# Setting the mean nearest-neighbour distance of Bi4Sb2Te9 (single layer) by varying the share of Te replaced by S

For Bi4Sb2Te9 (single layer), we look for the share of Te replaced by S that brings the mean nearest-neighbour distance to 2.87 Å, within 0.02 Å. The runs are done with PBEsol in GPAW. Runs can only be done at 0, 33.3, 55.6, 77.8 and 100 %. Nothing in between is available.

The first run, at 55.6 %, gives 2.77 Å. The first value lies below the target. Which way to move is not yet known, so a second run follows at 0 %, with 3.03 Å. From a linear estimate through the last two points, the target lies near 34 %. The closest available setting, 33.3 %, yields 2.88 Å. The target of 2.87 Å is met within the tolerance, and the search finishes after three runs.